For Al3Ga4InSb8 (R3m), we vary the pressure and calculate the density with PBEsol in VASP 6.6.1 until it meets 5.182 g/cm³, within 0.020 g/cm³. Only the settings 0, 1, 2 and 4 GPa are available for runs.

The search begins at 0 GPa, with a result of 5.081 g/cm³. Because pressure raises the density, a result that is too low points to 1 GPa as the next setting. That run gives 5.177 g/cm³. This lies within the tolerance of the target, so the search ends here.